## Searching crystals of space group R3 for a wanted minimum direct gap

The task: among 11 crystals of space group R3, find one with a minimum direct gap of 3.382 eV, within 0.090 eV. Each candidate takes an LDA calculation in FLEUR MaX-R8.1, run one after another. All structures had first been relaxed with a separate method, PBE. For guidance we use the mean atomic mass, which is known for all candidates:

| candidate | mean atomic mass (u) |
|---|---|
| ScIn3O6 | 49 |
| Mg2TiSiO6 | 22 |
| Al2GaInO6 | 33 |
| ScAl2BiO6 | 40 |
| AlBi3O6 | 75 |
| GaIn3O6 | 51 |
| TaNbCu2O6 | 50 |
| MgSn2PbO6 | 56 |
| ScAl2GaO6 | 26 |
| Li2TaSbO6 | 41 |
| Li2TaNbO6 | 38 |

In earlier results for crystals of space group R3, the minimum direct gap mostly falls as the mean atomic mass rises, so a higher mean atomic mass points to a smaller minimum direct gap. This guides our choice. Candidate one is TaNbCu2O6, and its minimum direct gap is 0.563 eV. This lies below the target. A crystal with a lower mean atomic mass comes next, namely Mg2TiSiO6 (22 u), and the result is 3.358 eV. That is close enough to the target of 3.382 eV, so this crystal is the answer.